### Target lattice parameter a for Ta2S5 (C2/m) through adjustment of the pressure

This section describes a search: at which pressure does the lattice parameter a of Ta2S5 (C2/m) come to 14.81 Å, within 0.04 Å? The calculations were done with PBEsol, using GPAW. We can run the calculation at 0, 0.5, 1 and 2 GPa, and at no other setting.

The search begins at 0 GPa, with a result of 15.14 Å.

The result so far is too high, and pressure usually shortens the lattice parameters. On that basis the search continues with 1 GPa, which returns 14.79 Å.

Since this is within the tolerance, we stop here.